Calculations with PBE in GPAW 26.7.0 are made for one candidate at a time, to find which of 13 crystals of space group Pmmm that contain oxygen has a density of 10.447 g/cm³ within 0.200 g/cm³. For every candidate, the mean atomic mass is already available, as listed below.

| candidate | mean atomic mass (u) |
|---|---|
| IrWO4 | 73 |
| TaNbV2O8 | 42 |
| Ba2LaCu3O7 | 55 |
| SrCoSO | 49 |
| CaCuSO | 38 |
| GeSn3O8 | 46 |
| CaCuSeO | 50 |
| CaCuTeO | 62 |
| HfTiO4 | 48 |
| HfTi2NbO8 | 41 |
| TaW3O8 | 72 |
| RuWO4 | 58 |
| Hf4TiSiGeSnO16 | 52 |

The choice is guided by earlier results for crystals of space group Pmmm that contain oxygen, in which those with a higher mean atomic mass mostly have a higher density.

As the first candidate, TaNbV2O8 is calculated, and its density comes out as 6.202 g/cm³.

The result falls short of the target, and a candidate with a higher mean atomic mass is therefore chosen, namely CaCuTeO (62 u). It yields 4.433 g/cm³.

With CaCuTeO, the search moves away from the target despite the rule of thumb, indicating that the mean atomic mass is not all that counts. Further candidates are considered. As the value is too low, IrWO4 is calculated next, its mean atomic mass being higher at 73 u. The result is 10.838 g/cm³.

With a straight line through the last two results, the target is placed at a mean atomic mass of about 72 u. Of the candidates left, TaW3O8 is nearest, at 72 u, and the result is 10.406 g/cm³.

This crystal matches the target of 10.447 g/cm³, and the search is stopped.